# Finding the biaxial strain in the (100) plane that gives NbCoRuMo (Pmmm) a chosen in-plane stress

We want to find the biaxial strain in the (100) plane at which NbCoRuMo (Pmmm) has an in-plane stress of 1.11 GPa, with a tolerance of 0.30 GPa. To do this, we run PBEsol calculations in GPAW 26.7.0 at several settings. Only a fixed set of settings is available for the runs, namely -1, -0.5, +0.5 and +1 %.

To start, we try -0.5 %, which gives -1.30 GPa.

The result so far is too low. Since more stretching needs more tensile stress, the next setting should lie on the side that corrects this, so we ran +0.5 %, which gave 1.32 GPa.

This result meets the target within the tolerance, so we stopped the search at this point.

Interpolated between the runs we have, a value of exactly 1.11 GPa lies at about +0.420 %.